**Screening of crystals that contain oxygen for a target basal-plane lattice thermal conductivity at 300 K**

The aim was to identify, among 9 crystals that contain oxygen, a crystal whose basal-plane lattice thermal conductivity at 300 K equals 6 W/(m K) to within 1 W/(m K). Calculations at the r2SCAN level were run with the unnamed plane-wave code for one candidate at a time. Known values of the mean atomic mass for the candidates are listed as follows.

```
candidate  structure  mean atomic mass (u)
KNbO3            R3m                 36.00
HgO           P3_221                108.29
NaAlO2      P4_12_12                 20.49
CO2         P4_12_12                 14.67
NaIO3           P6_3                 39.58
ScPO4       I4_1/amd                 23.32
Al2O3           R-3c                 20.39
LiIO3           P6_3                 36.37
GeO2        P4_12_12                 34.88
```

Among crystals that contain oxygen, a higher mean atomic mass has mostly been found together with a lower basal-plane lattice thermal conductivity at 300 K in earlier results. The choice of the next candidate is guided by this. The calculations began with CO2, whose basal-plane lattice thermal conductivity at 300 K came out as 49 W/(m K). The value exceeds the target. Accordingly, HgO, whose mean atomic mass is higher at 108.29 u, was calculated next and yielded 1 W/(m K). A result below the target was obtained, so NaIO3 was selected, having a lower mean atomic mass of 39.58 u. The calculation gave 2 W/(m K). Since the last result was too low, a candidate with a lower mean atomic mass was taken. For GeO2 (34.88 u), 6 W/(m K) was obtained. The target of 6 W/(m K) is thus met within the tolerance, and the search is concluded after four runs.